The density of Ta2GeTe (Imm2) should reach 11.923 g/cm³ within 0.040 g/cm³. The biaxial strain in the (010) plane is varied to find the point. Method: PBEsol, program: VASP. The choice is limited to -3, -1.5, 0, +1.5 and +3 %. Runs at other settings are not possible.

The search starts at -3 %, which gives 12.659 g/cm³. Current value: too high. Since stretching a crystal usually lowers its density, the search moves toward -1.5 %. The run at -1.5 % gives 12.479 g/cm³. The last two points on a straight line give about +3.1 % for the target. The run goes to +3 %, the nearest option, and gives 11.929 g/cm³. This is within the tolerance. The search ends here.